Target: a mean nearest-neighbour distance of 2.264 Å for Nb2CN (Pmm2), within 0.002 Å, to be reached by adjusting the biaxial strain in the (100) plane. Runs use PBE in the unnamed code. The settings open to us are limited to -2, -1, 0, +1 and +2 %.

First run at 0 % gives 2.244 Å. Next run: +2 %, chosen because the value is too low and stretching a crystal usually moves its atoms apart. It gives 2.264 Å. Target reached within the tolerance after two runs, so no further runs are needed.